Which crystal, of 11 crystals of three elements, reaches an elastic constant C13 of 111.22 GPa, within 4.00 GPa? Candidates are calculated singly with r2SCAN in VASP 6.6.1. From earlier calculations, the volume per atom is known for every candidate:

| candidate | structure | volume per atom (Å³) |
|---|---|---|
| InTlTe2 | I4/mcm | 34.112 |
| MgTiN2 | I-42d | 12.474 |
| Hg6TeS5 | P31m | 27.601 |
| Ga3AsP2 | I-4m2 | 21.049 |
| MgSb2O6 | P4_2/mnm | 11.191 |
| InCuO2 | R-3m | 13.758 |
| YB2C2 | P4/mbm | 10.214 |
| GaAlSb2 | P3m1 | 29.209 |
| Ca4As2O | I4/mmm | 22.751 |
| Zr2CN | P4/mmm | 12.566 |
| AlIn2As3 | P3m1 | 26.514 |

Earlier results for crystals of three elements suggest that a larger volume per atom usually comes with a lower elastic constant C13. The search uses this.

For AlIn2As3, the first candidate, the elastic constant C13 comes out as 33.98 GPa. The last result is too low. A smaller volume per atom points to MgSb2O6 (11.191 Å³), which gives 122.15 GPa. Linear estimate: a volume per atom of about 13.091 Å³. Nearest remaining candidate: Zr2CN, at 12.566 Å³. Result: 112.29 GPa. That matches 111.22 GPa within the tolerance. The search stops after three runs.